# Setting the pressure to match a wanted density for CoSe (NiAs type)

We want to find the pressure at which CoSe (NiAs type) has a density of 7.97 g/cm³, give or take 0.02 g/cm³. The runs use r2SCAN in GPAW. You can choose from 0, 2, 4 and 8 GPa. Other settings cannot be run.

Our first setting is 0 GPa, which gives 7.93 g/cm³. We know that pressure raises the density. With the current value too low, the workflow steps to 4 GPa and obtains 8.14 g/cm³.

Since the runs at 0 GPa and 4 GPa bracket the target, the next run is at 2 GPa, in between. The result is 8.04 g/cm³. The closest result is 7.93 g/cm³, from 0 GPa, but it is still outside the tolerance. The target 7.97 g/cm³ lies between the results for the neighbouring settings 0 GPa and 2 GPa, and a linear estimate places it at about 0.7 GPa.